The question was at which share of As replaced by Te the lattice parameter c of Al6SbAs4P (C222) reached 5.825 Å, within 0.004 Å. I answered it with calculations using MACE-MPA-0 in MACE 0.3.16. Only the settings 0, 6.25, 12.5 and 25 % were available for runs, so I could not check anything in between.

The starting point was 0 %, and the run there gave 5.754 Å. The result from the first run, made at an end setting, was too low. Because no setting existed past that end, the search could only continue in one direction, and 12.5 % gave 5.782 Å. From a linear estimate based on the last two runs, the target lay at about 31.7 %. I used 25 %, the nearest setting available, and got 5.824 Å. That was within the tolerance of the target, so the search stopped there.